Searching among crystals of space group R3m for a given effective electron mass

Among 12 crystals of space group R3m, we seek one with an effective electron mass of 0.513 mₑ (within 0.020 mₑ). Candidates are calculated singly, with PBE+D3 in CP2K, until one meets this.

Each candidate's band gap, known from earlier work of this kind, is given in the table that follows.

```
candidate,band gap (eV)
GaBP2,0.436
Al5B2As5P2,0.463
ZnCdTe2,0.667
CuCSN,2.106
CuSeCN,1.754
Al2In3As4P,0.308
Al6GaN7,2.832
AlBAs2,0.516
AuSbSeS,0.459
AlB3N4,2.995
Ga2AsP,0.775
MgZn3HgTe5,0.536
```

The choice is guided by earlier results for crystals of space group R3m, in which those with a larger band gap mostly have a larger effective electron mass as well.

The search begins with MgZn3HgTe5, for which the calculation gives 0.065 mₑ.

Since the value falls short of the target, the next candidate should have a larger band gap. This is CuSeCN, at 1.754 eV, which yields 0.515 mₑ.

The result fits the target, so this is the crystal in question. In all, two runs were made.